### Finding the strain along [001] under uniaxial stress that gives SiO2 (Fd-3m) a target transverse strain

You vary the strain along [001] under uniaxial stress for SiO2 (Fd-3m) until its transverse strain comes to -1.0 % within 0.1 %. The calculations run in UPET with PET-OMAD-S. For this task, you pick your runs from -2.4, -1.2, +1.2 and +2.4 % and from nothing else.

You start at -1.2 % and obtain 0.5 %. So far the result is too high. We know that a crystal that is stretched in one direction usually shrinks across it. This tells us which side to search, and the next run uses +1.2 %, which gives -0.5 %. A straight line through the last two runs reaches the target at about +2.4 %. The nearest available setting is +2.4 %, which gives -1.0 %. With this result the search is complete.